## The band gap of crystals of space group Cm and the search for a target value

Among 10 crystals of space group Cm, which one has a band gap of 1.1 eV to within 0.1 eV? We calculate the band gap with PBE in GPAW, taking one candidate at a time. These calculations start from structures relaxed with r2SCAN, not with the method used for the properties themselves.

The mean atomic mass of each candidate is already known and is listed in the table below.

```
candidate    mean atomic mass (u)
ZnCd5Se5S                    87.9
NbWSi3Ge                     72.3
Zn2Cd9HgS12                  72.0
Ge2TeS                       76.2
TaW2N3                       98.4
GaIn2SbAs2                   95.2
AlGaAsP                      50.7
GaAl3As4                     56.3
In5Ag4Au3                   133.0
Al4GaAs5                     55.2
```

For crystals of space group Cm, earlier results indicate that the band gap is mostly smaller where the mean atomic mass is higher. The choice of candidates follows this trend.

1. For In5Ag4Au3, the first candidate, the calculation yields 0.0 eV.
2. Too low. Following the rule of thumb, we move to a lower mean atomic mass and calculate ZnCd5Se5S (87.9 u), which gives 0.7 eV.
3. If the value changed linearly with the mean atomic mass, the target would lie at about 62.1 u. Of the candidates still open, GaAl3As4 (56.3 u) is the closest, and it gives 1.1 eV.

This value lies within the tolerance of the target, so this crystal is the one we were looking for.